The task is to pick from 14 crystals that contain silicon the one whose formation energy is 0.228 eV/atom, to within 0.030 eV/atom. Each candidate in turn is calculated with PBE, using CP2K.

Each candidate's volume per atom, taken from earlier calculations:

```
candidate,volume per atom (Å³)
Si7Ge3 (Imm2),21.376
TiNbW2Si4 (Pmm2),15.271
ZrTaSi2 (Immm),17.009
LaSiGe (P2/c),23.423
HfSiO4 (I4_1md),10.299
Si9Sn7 (P3m1),26.299
Pd6SiGe2 (P3),15.342
SiGe (wurtzite),22.090
Si5Sn2 (R3m),24.546
PtSi (P2_13),15.226
Y2Re4Si2BC (C2/m),15.947
Si6Ge3C (Cm),19.184
ZrCoPt2Si4 (Pm),15.072
Si5Ge3 (Cm),21.638
```

A guide for crystals that contain silicon: when the volume per atom is larger, the formation energy is mostly higher. Earlier results show this.

The first candidate is Si6Ge3C. Its formation energy comes out as 0.183 eV/atom.

This lies below the target. We move to a larger volume per atom and pick Si7Ge3 (21.376 Å³). It gives 0.028 eV/atom.

The result for Si7Ge3 moved away from the target, against the rule of thumb. So volume per atom is not all that counts. The search goes on. Since the value is too low, the next candidate has a larger volume per atom. That is SiGe, with 22.090 Å³. Its result is 0.059 eV/atom.

The result falls short of the target, so a larger volume per atom is needed. LaSiGe has 23.423 Å³ and gives -0.628 eV/atom.

The result for LaSiGe went the wrong way. The volume per atom does not fully control the result. The search continues. Since the value is too low, the next candidate has a larger volume per atom. That is Si9Sn7, with 26.299 Å³. Its result is 0.212 eV/atom.

The target was 0.228 eV/atom, and this crystal meets it. We stop after five runs.